Finding the share of B replaced by Ga that gives InB2N3 (P6_3/mcm) a chosen band gap

The aim here is to find the share of B replaced by Ga at which InB2N3 (P6_3/mcm) has a band gap of 1.4 eV, within 0.1 eV. The band gap was calculated with rev-vdW-DF2 in VASP. The setting can take only the values 0, 25, 50, 75 and 100 %, and no other values were available for the calculations.

The first run, at 0 %, gives 2.3 eV. Because the first run was made at an extreme setting and its value came out too high, the search can move in one direction only. With 50 %, the result is 1.4 eV. With this, the target of 1.4 eV is met within the tolerance, and the search is finished after two runs.